# Search for the pressure that gives MgS (rock salt) a target band gap

At which pressure does the band gap of MgS (rock salt) come to 3.58 eV, within 0.05 eV? Calculations with r2SCAN, run in the unnamed code, are used to answer this. No settings other than 0, 0.9, 15 and 22.5 GPa are available for runs.

The first run is made at 0 GPa. Result: 3.46 eV.

The result from the first run, made at one end of the settings, is too low. The search is thus confined to one side, and 15 GPa follows. The value obtained is 3.75 eV.

The last two runs, joined by a straight line, point to about 6.21 GPa. At 0.9 GPa, the nearest available, 3.49 eV is obtained.

No available setting satisfies the tolerance. 0.9 GPa and 15 GPa are neighbours whose results enclose 3.58 eV, but neither is close enough. 0.9 GPa is the closest, with 3.49 eV. Linear interpolation between them gives about 5.78 GPa.